For As (R-3m), the strain along [1-100] under uniaxial stress is varied until the density comes within 0.005 g/cm³ of 5.980 g/cm³. All runs use PBE+D3(BJ) in GPAW 26.7.0. The settings that can be computed are -2.4, -1.2, 0, +1.2 and +2.4 %.

At +2.4 %, the first result is 5.906 g/cm³.
The value so far is too low. It is known that stretching a crystal usually lowers its density. The next setting is therefore 0 %. It gives 5.953 g/cm³.
A linear estimate from the last two runs puts the target near -1.4 %. The run is made at -1.2 %, the closest available setting. The result is 5.979 g/cm³.
The result meets the target within the tolerance. No further runs are needed.